The question is at which strain along [001] under uniaxial stress the minimum direct gap of Mg4Si2GeSnN8 (P1) reaches 2.816 eV, within 0.006 eV. I answered it with PBEsol calculations in the unnamed code. Runs are restricted to the following settings: -2, -1, 0, +1 and +2 %.

Starting at 0 %, the result is 2.853 eV.

That is too high, and one run does not show which way to go, so the second run is at -1 %. It gives 2.888 eV.

A linear estimate from the last two points puts the target near +1.1 %. The closest setting that can be run is +1 %, and it gives 2.817 eV.

This is close enough to 2.816 eV, and the search ends after three runs.

The table below lists every run from the steps above in chronological order.

| strain (%) | minimum direct gap (eV) |
|---|---|
| 0 | 2.853 |
| -1 | 2.888 |
| 1 | 2.817 |